## Finding the strain along [001] under uniaxial stress that gives HfTiGe2 (Pmma) a set volume per atom

Find, with PBEsol in VASP 6.6.1, the strain along [001] under uniaxial stress that gives HfTiGe2 (Pmma) a volume per atom of 16.62 Å³ within 0.01 Å³. The calculations can be run at -3.6, -2.4, -1.2 and 0 % and at no other setting.

A first run at 0 % yields 16.90 Å³. The value is too high. Since stretching a crystal usually gives it more volume, the next setting is -2.4 %, which gives 16.70 Å³. A straight line through the last two runs reaches the target near -3.4 %. The nearest available setting, -3.6 %, gives 16.62 Å³. This lies within the tolerance. Done after three runs.